The question is which pressure brings the lattice parameter a of YNbO4 (Cmmm) to 6.796 Å, within 0.002 Å. Calculations with LDA in SIESTA 5.4.2 answer it. The available settings are limited to 0, 1.5, 3 and 4.5 GPa.

Run 1 at 3 GPa yields 6.812 Å. The last result was too high. Given that pressure usually shortens the lattice parameters, 4.5 GPa is chosen next. It yields 6.797 Å. This meets the target of 6.796 Å within tolerance, so no further runs are needed.